**Searching crystals of space group P4/mmm for a given mean nearest-neighbour distance**

We seek, among 11 crystals of space group P4/mmm, one with a mean nearest-neighbour distance of 2.5545 Å (tolerance 0.0300 Å). Candidates are calculated one by one with PBE in VASP 6.6.1.

The table gives the known mean atomic mass of each candidate.

```
candidate   mean atomic mass (u)
Mn2HgSi                     84.6
Fe2PdPt                    103.3
NaLaRu2O6                   46.0
LiTi2BiO6                   40.8
Sr2NbSnO6                   48.3
Sr2LaNbO6                   50.3
Li6S2ICl                    26.8
HfSn2Pb3O9                  78.8
Cs2BaPbCl6                  82.3
NaInS                       56.6
RhW                        143.4
```

In earlier results for crystals of space group P4/mmm, the mean atomic mass and mean nearest-neighbour distance mostly rise together, a higher mean atomic mass going with a larger mean nearest-neighbour distance. This shapes the choice. The calculation for Fe2PdPt, taken first, gives 2.6896 Å. Since the value exceeds the target, we choose a lower mean atomic mass: Mn2HgSi (84.6 u), which gives 2.5578 Å. The result agrees with the target of 2.5545 Å within the tolerance, so this is the crystal sought.